Sought here is the pressure at which ZrTiNb4N6 (C2) attains a lattice parameter b of 9.2176 Å, within 0.0050 Å, as calculated with PET-OMat-S in UPET. Calculations can only be run at 0, 3, 6 and 9 GPa.

At 0 GPa, the first run gives 9.2831 Å. So far the value is too high. Since pressure usually shortens the lattice parameters, the next setting lies on the side that corrects this, and 6 GPa gives 9.2205 Å. Since the result falls within the tolerance of the target, the search ends.